Adjusting pressure to reach a target change in volume per atom for FePd2Pt (Heusler)

Which pressure gives FePd2Pt (Heusler) a change in volume per atom of −2.4 %, within 0.2 %? Each run is an r2SCAN calculation in VASP. The available settings are 2, 4, 6 and 8 GPa, and no runs can be made at other values.

Initial setting 8 GPa gives −3.7 %. The first run used a setting at one end of the available range, and its value came out too low. Only settings on one side remain, so the next run uses 6 GPa. It gives −2.8 %.

The last step moved toward the target but fell short, so 2 GPa is next. It gives −1.0 %. Runs at 2 GPa and 6 GPa enclose the target. The run at 4 GPa in between gives −1.9 %. No setting meets the tolerance. The target of −2.4 % lies between the results for 4 GPa and 6 GPa, two neighbouring settings, but neither is close enough. The closer one is 6 GPa, at −2.8 %. A straight line between the two results reaches −2.4 % at about 5.1 GPa.

The runs described so far, in the order they were made:

| pressure (GPa) | change in volume (%) |
|---|---|
| 8 | −3.7 |
| 6 | −2.8 |
| 2 | −1.0 |
| 4 | −1.9 |